The aim was to find the pressure at which the volume per atom of Al3NiCu (P3m1) reached 13.575 Å³, within 0.050 Å³. This was determined by calculations with PBEsol in SIESTA 5.4.2. Runs were possible only at the following settings: 0, 2.5, 5 and 10 GPa.

At 10 GPa, the initial calculation yielded 13.177 Å³.

The current value was too low, and because pressure lowers the volume per atom, the search turned to the side this implied. At 5 GPa the result was 13.603 Å³.

This value satisfied the tolerance set for the target, and the search finished after two runs in total.